Calculations with PBE in VASP 6.6.1 were used to determine the strain along [1-100] under uniaxial stress at which the uniaxial stress of Ta3AlC2 (P6_3/mmc) reaches −4.3 GPa, within 0.8 GPa. No settings other than -2, -1, +1 and +2 % were considered in the calculations.

At +2 %, the first run yields 7.2 GPa. The next run used +1 %, which gave 3.8 GPa. This setting was chosen on the side indicated by physics, since more stretching needs more tensile stress and the preceding value was too high. A straight line through the last two runs reaches the target at about −1.4 %. The nearest available setting is −1 %, which gives −4.1 GPa. The deviation from the target is within the tolerance. The search was therefore closed.